**Tuning the volume per atom of MgCdTeS (R3m) through the biaxial strain in the (10-10) plane**

The aim is to find the biaxial strain in the (10-10) plane at which the volume per atom of MgCdTeS (R3m) reaches 29.768 Å³ within 0.050 Å³. Each run uses PBE in VASP 6.6.1. Only the settings 0, +1, +2 and +3 % are available for calculation.

The search starts at 0 %, which gives 29.438 Å³. The last result was too low. The relevant physical fact is that stretching a crystal usually gives it more volume. Accordingly, +2 % was chosen next. This run gave 30.071 Å³.

Drawing a straight line through the last two runs gives about +1.0 %. At +1 %, the nearest available setting, the result is 29.754 Å³. The deviation from 29.768 Å³ is within the tolerance. In total, the search took three runs.